### Picking one of the crystals of space group P6/mmm that contain boron by its volume per atom

The task is to find a crystal with a volume per atom of 10.16 Å³ among 12 crystals of space group P6/mmm that contain boron. A result within 0.30 Å³ counts. We run PBEsol in VASP, one candidate at a time. The mean atomic mass needs no new calculation. Here are the known values for all candidates.

| candidate | mean atomic mass (u) |
|---|---|
| LuRh3B2 | 84 |
| NbB2 | 38 |
| CrB2 | 25 |
| LaRh3B2 | 78 |
| FeB2 | 26 |
| TiB2 | 23 |
| YbRu3B2 | 83 |
| WB2 | 68 |
| BeB2 | 10 |
| ZrNbB4 | 38 |
| LaIr3B2 | 123 |
| AgB2 | 43 |

In earlier results for crystals of space group P6/mmm that contain boron, mean atomic mass and volume per atom mostly rise together. So we pick candidates by their mean atomic mass. Our first calculation is for FeB2. It gives 7.05 Å³. Since the value is too low, a crystal with a higher mean atomic mass is chosen next. This is LaRh3B2, with 78 u, and it gives 13.35 Å³. From a straight line through the last two results, we expect the target near a mean atomic mass of 52 u. Among those left, AgB2 is nearest, with 43 u. There we get 10.29 Å³. So this is the crystal that matches the target of 10.16 Å³. The search ends.